Here we look for the biaxial strain in the (0001) plane at which the density of Y2GeSb2Te7 (P3m1) equals 6.34 g/cm³, within 0.02 g/cm³, based on LDA calculations in CP2K. Runs are available only at the following settings: -3, -1.5, 0, +1.5 and +3 %.

The first calculation is done at 0 % and comes out at 6.29 g/cm³.

Going to −3 % is the natural next step, because the value is too low and stretching a crystal usually lowers its density. The run at −3 % gives 6.54 g/cm³.

The target lies between the results at −3 % and 0 %, so the next run is at −1.5 %, between the two. It gives 6.41 g/cm³.

Between −1.5 % and 0 % there is no available setting, and neither of them comes within the tolerance of the target. The target, 6.34 g/cm³, still lies between their two results. The closer of the pair is 0 %, at 6.29 g/cm³, and a straight-line estimate places the target at about −0.6 %.